## Tuning the density of SrF2 (fluorite) by pressure

Runs with PBE in SIESTA 5.4.2 determine at which pressure the density of SrF2 (fluorite) comes to 4.71 g/cm³, within 0.03 g/cm³. The settings open to calculation are 0, 3, 6 and 12 GPa, and no others.

At 0 GPa the result is 4.14 g/cm³.

The value so far is too low. Since pressure raises the density, the next run uses 3 GPa, which gives 4.31 g/cm³.

Taking the last two runs as a straight line, the target falls at about 10.1 GPa. The closest setting available, 12 GPa, yields 4.73 g/cm³.

That is close enough to the target, so the search stops here.

The runs, in the order in which they were carried out, are as follows.

| pressure (GPa) | density (g/cm³) |
|---|---|
| 0 | 4.14 |
| 3 | 4.31 |
| 12 | 4.73 |